Determination of the biaxial strain in the (10-10) plane that sets the mean nearest-neighbour distance of PdSb (NiAs type)

The task is to find the biaxial strain in the (10-10) plane at which the mean nearest-neighbour distance of PdSb (NiAs type) reaches 2.783 Å, within 0.001 Å. This is determined by calculations with MACE-MPA-0 in MACE. Runs are limited to 0, +1.5, +3 and +4.5 %.

A first calculation at +4.5 % yields 2.780 Å. Because the first run was made at an end setting and gave a value below the target, the search can continue on one side only. The next run uses +1.5 % and gives 2.786 Å. A straight line through the last two points meets the target at about +3.0 %, so the next run is at +3 %, the nearest available setting. It gives 2.783 Å. This meets the target of 2.783 Å within the tolerance, and the search stops here.

All runs are summarised below in the order of execution.

```
strain (%)	mean nearest-neighbour distance (Å)
4.5	2.780
1.5	2.786
3	2.783
```